The exercise asked which of 12 films with (11-20) faces had an ionisation energy of 5.664 eV, within 0.060 eV. The ionisation energy was calculated with PBE+D3(BJ) in SIESTA 5.4.2, one candidate at a time. Before these calculations, the crystal structures had been relaxed with PBE. From earlier calculations, the band gap was available for all candidates, as shown here.

| candidate | crystal structure | film | band gap (eV) |
|---|---|---|---|
| Zn3CdS4(11-20) | P3m1 | 5.9 Å | 2.7 |
| Al2Ga3As4P(11-20) | R3m | 8.1 Å | 1.2 |
| GaInAs2(11-20) | R3m | 10.6 Å | 0.8 |
| Zn4CdTeS4(11-20) | R3m | 4.0 Å | 2.9 |
| LaAgO2(11-20) | P6_3/mmc | 9.6 Å | 2.4 |
| BeCdTeSe(11-20) | P3m1 | 6.2 Å | 2.1 |
| In4SbAs3(11-20) | P3m1 | 6.7 Å | 0.9 |
| Al4C3(11-20) | R-3m | 8.4 Å | 0.9 |
| Mg5Se2S3(11-20) | R3m | 4.1 Å | 3.1 |
| Ga4InSb5(11-20) | R3m | 8.9 Å | 0.7 |
| ZnS(11-20) | R3m | 3.8 Å | 3.5 |
| Mg2ZnCdO4(11-20) | R3m | 6.2 Å | 1.2 |

Earlier data on films with (11-20) faces showed a larger band gap mostly paired with a higher ionisation energy. The next candidate was chosen with this in mind. The search started with Mg2ZnCdO4(11-20). Its ionisation energy was 5.103 eV. Since the value was below the target, the search moved to a larger band gap with BeCdTeSe(11-20), at 2.1 eV, which gave 5.706 eV. With the value inside the tolerance around the target of 5.664 eV, this crystal was the answer, found after two runs.